Using Quantum ESPRESSO with vdW-DF-cx, I determine at which pressure the lattice parameter a of Ca (fcc) is 4.9644 Å, to within 0.0300 Å. The protocol allows runs at 0, 2, 4 and 8 GPa and at no other settings.

At 0 GPa, the first calculation yields 5.4621 Å. So far the value is too high. It is known that pressure usually shortens the lattice parameters. I therefore choose 2 GPa as the next setting and obtain 5.2914 Å.

Drawing a straight line through the last two runs puts the target at roughly 5.8 GPa. I take 4 GPa, the nearest available, and get 5.1581 Å. A straight line through the last two runs reaches the target at about 6.9 GPa. The nearest available setting is 8 GPa, which gives 4.9610 Å. This is within the tolerance, so I stop here.